**Tuning the volume per atom of GaP (zinc blende) by biaxial strain in the plane normal to [111]**

The aim was to find the biaxial strain in the plane normal to [111] at which GaP (zinc blende) attained a volume per atom of 19.88 Å³ within 0.05 Å³. Calculations were performed with PBEsol in the unnamed code. Only the settings -2.5, -2.08, -1.67, -0.83, -0.42, 0, +0.83, +1.25 and +2.08 % were available for the calculations.

The first run, at 0 %, gave 20.11 Å³. The result was too high, so the next setting was taken on the side indicated by the relation that stretching a crystal usually gives it more volume. -2.08 % was then calculated, giving 19.47 Å³.

A straight line through the last two runs reached the target at about -0.75 %. The nearest available setting, -0.83 %, gave 19.85 Å³. This value fell within the tolerance, so the search was concluded after three runs.